In this exercise we look among 11 films with (10-10) faces for one with a maximum atomic spin moment of 1.7 μB, within 0.1 μB. The maximum atomic spin moment is calculated for one candidate at a time with PBEsol in Quantum ESPRESSO 7.5. The table below lists the mean nearest-neighbour distance of every candidate, taken from earlier calculations.

| candidate | crystal structure | film | mean nearest-neighbour distance (Å) |
|---|---|---|---|
| MnSb(10-10) | NiAs type | 13.8 Å | 2.67 |
| CrPdSb2(10-10) | P-3m1 | 14.1 Å | 2.70 |
| CrPdSiSb(10-10) | – | 7 Å, Si at the surface | 2.52 |
| TaCrC2(10-10) | R-3m | 3.6 Å | 2.02 |
| CoCu(10-10) | NiAs type | 4.3 Å | 2.37 |
| NiCu(10-10) | R-3m | 4.3 Å | 2.37 |
| Be2Fe(10-10) | P6_3/mmc | 10.8 Å | 2.14 |
| CrTe(10-10) | – | 10 Å, Te at the surface | 2.77 |
| MnSe(10-10) | NiAs type | 6.5 Å | 2.57 |
| Al6Co2NiRu3(10-10) | P-3m1 | 10.7 Å | 2.47 |
| BaMoS3(10-10) | P6_3/mmc | 5.8 Å | 2.56 |

We can guide the search with a trend seen in earlier results for films with (10-10) faces: where the mean nearest-neighbour distance is larger, the maximum atomic spin moment is mostly larger as well.

1. The calculation for CrTe(10-10), our first candidate, yields 3.5 μB.
2. Since we are above the target, the next candidate should have a smaller mean nearest-neighbour distance. We choose CoCu(10-10), whose mean nearest-neighbour distance is 2.37 Å, and get 1.7 μB.

The search among the crystals is complete, since this one meets the target of 1.7 μB.